# Screening crystals of space group P3 by maximum zone-centre phonon frequency without LO shift

Which of these 10 crystals of space group P3 has a maximum zone-centre phonon frequency without LO shift of 906.88 cm⁻¹, give or take 20.00 cm⁻¹? We work through them one by one with MACE-MPA-0 runs in MACE 0.3.16. For a start, here is the mean nearest-neighbour distance of each candidate from earlier calculations.

\begin{tabular}{lr}
\hline
candidate & mean nearest-neighbour distance (Å) \\
\hline
Ta3Nb2VN6 & 2.04 \\
CaLi2MgAsPO8 & 1.77 \\
Na2PClO8 & 1.62 \\
Hf3Ru3BiAs2 & 2.63 \\
WSi2GeO8 & 1.66 \\
Ta2WN3 & 2.05 \\
Ba2Al3FeO8 & 1.94 \\
Ba2Al3InO8 & 1.94 \\
Na6S5O & 2.29 \\
Ba2ScAl3O8 & 1.94 \\
\hline
\end{tabular}

Among crystals of space group P3, a larger mean nearest-neighbour distance mostly goes with a lower maximum zone-centre phonon frequency without LO shift in earlier results. We use that to guide the choice. Run 1 is Ta3Nb2VN6, and the maximum zone-centre phonon frequency without LO shift comes out as 528.30 cm⁻¹. Too low, so we chose WSi2GeO8, with a smaller mean nearest-neighbour distance of 1.66 Å. It gives 1055.69 cm⁻¹. From a straight line through the last two results, we'd want a mean nearest-neighbour distance near 1.77 Å. CaLi2MgAsPO8 comes nearest (1.77 Å) and gives 1055.11 cm⁻¹. Since the value exceeds the target, the next candidate is Ba2Al3FeO8, whose mean nearest-neighbour distance is larger at 1.94 Å. Its result is 907.26 cm⁻¹. So this crystal is the one the search was after. Done after four runs.